Among 11 crystals of space group Im-3m, we look for a volume per atom of 12.79 Å³ within 0.50 Å³. Candidates are run one after another with PBE in VASP 6.6.1.

The table below lists the mean atomic mass of each candidate, which is already known.

| candidate | mean atomic mass (u) |
|---|---|
| Zn4W | 89.07 |
| ScF6 | 22.71 |
| Ag | 107.87 |
| Zn4S | 58.72 |
| Ti4Ru | 58.51 |
| ZnSe3 | 75.57 |
| Ni3Si | 51.04 |
| Ho4S | 138.36 |
| SnO3 | 41.68 |
| Hf3Br | 153.84 |
| Zn3Cu | 64.92 |

Among crystals of space group Im-3m, a higher mean atomic mass has mostly gone with a larger volume per atom in earlier results, and the search uses this as a guide.

The first candidate is Hf3Br, with a volume per atom of 23.39 Å³. With the result too high, we turn to Zn3Cu, which has a lower mean atomic mass (64.92 u). Result: 16.81 Å³. The value lies above the target. Next is SnO3, whose mean atomic mass of 41.68 u is lower, and it gives 10.85 Å³. A straight line through the last two results puts the target at a mean atomic mass of about 49.24 u. Of the candidates left, Ni3Si comes nearest with 51.04 u, and it gives 12.73 Å³. The search is therefore over: this crystal meets 12.79 Å³.